# Search over strain along [110] under uniaxial stress for a chosen transverse strain of AgCl (rock salt)

The question for this entry: at which strain along [110] under uniaxial stress does the transverse strain of AgCl (rock salt) reach 0.29 %, within 0.07 %? We answer it with PBEsol+D3 calculations in GPAW 26.7.0. Only -1.5, -0.75, +0.75 and +1.5 % are available as settings for a run.

Starting point: -1.5 %, which gives 0.67 %.
Our last value was too high, and since a crystal that is stretched in one direction usually shrinks across it, we know where to look next. The run at +0.75 % gives -0.33 %.
A linear estimate from the last two runs points to about -0.65 %. We run at the closest available setting, -0.75 %, and get 0.33 %.
That meets the target of 0.29 % within the tolerance, so no further runs are needed.